Target: a Young's modulus of 31.26 GPa, within 2.00 GPa. The candidates are 10 crystals that contain bromine. Their Young's modulus is calculated one by one with SevenNet-l3i5 in SevenNet.

The table below shows the formation energy for each candidate. These values come from earlier calculations.

```
candidate            structure  formation energy (eV/atom)
Cs2TiI3Br3                 R3m                      −1.450
CsK3Br4                  Im-3m                      −1.778
Ti2PBr                   P-6m2                      −0.868
Cs4NbGaBr12               R-3m                      −1.399
Rb6Br5Cl                  C2/m                      −1.811
FeBiBr                  Pmn2_1                      −0.035
RbK2Ti3P3Br6             P-62m                      −1.169
Cu2BrN                   P-4m2                       0.326
RbPbBr3       cubic perovskite                      −1.337
Mg2SnPBr3               P4/mmm                      −0.905
```

Earlier results for crystals that contain bromine show a trend. Those with a higher formation energy mostly have a higher Young's modulus. This guides the choice. The rule applies only to crystals that contain bromine. Cs4NbGaBr12 is calculated first. Its Young's modulus is 8.08 GPa. That is too low. The next candidate has a higher formation energy. It is RbK2Ti3P3Br6, with a formation energy of −1.169 eV/atom. It gives 27.93 GPa. The result is below the target. So a crystal with a higher formation energy comes next: Mg2SnPBr3, at −0.905 eV/atom. It yields 63.39 GPa. No crystal was found. By the guiding rule, the formation energy should lie between −1.169 eV/atom and −0.905 eV/atom. None of the remaining candidates has a formation energy in that window. The nearest value was 27.93 GPa, for RbK2Ti3P3Br6. The target was 31.26 GPa.